Which of 14 films with (100) faces has a surface energy of 0.803 J/m², within 0.040 J/m²? The surface energy is calculated one candidate at a time with MACE-MPA-0+D3(BJ) in MACE.

The mean nearest-neighbour distance of each candidate is known from earlier calculations:

| candidate | crystal structure | film | mean nearest-neighbour distance (Å) |
|---|---|---|---|
| SrCaTi2O6(100) | I-42m | 5.4 Å | 1.96 |
| NbGaO4(100) | C2/m | 17.9 Å | 1.91 |
| K2HgO2(100) | I4/mmm | 7.8 Å | 2.21 |
| Mg2Zn3O5(100) | C2/m | 10.2 Å | 2.07 |
| Ga2O3(100) | C2/m | 18.2 Å | 1.88 |
| CdSnO3(100) | C2/m | 5.8 Å | 2.10 |
| HgTe(100) | zinc blende | 11.5 Å | 2.80 |
| MgSiO3(100) | C2/m | 20.8 Å | 1.78 |
| LiGaS2(100) | Pmn2_1 | 9.5 Å | 2.23 |
| InCu3O2(100) | P2 | 9.1 Å | 1.91 |
| Li2GeO3(100) | Cmc2_1 | 4.8 Å | 1.81 |
| ScGaO3(100) | C2/m | 18.8 Å | 1.90 |
| Hg5SeS4(100) | I-4m2 | 4.2 Å | 2.51 |
| KLaTi2O6(100) | I-42m | 5.5 Å | 1.97 |

Earlier results for films with (100) faces show that those with a larger mean nearest-neighbour distance mostly have a lower surface energy. This guides the choice.

1. A first calculation on K2HgO2(100) gives 0.554 J/m².
2. To bring the value up, a crystal with a smaller mean nearest-neighbour distance is chosen. This is SrCaTi2O6(100) (1.96 Å), which gives 1.154 J/m².
3. The linear estimate for the mean nearest-neighbour distance is about 2.11 Å. CdSnO3(100) comes closest among the remaining candidates, at 2.10 Å. Result: 0.823 J/m².

That is within the tolerance, so this crystal is the one sought. The search took three runs.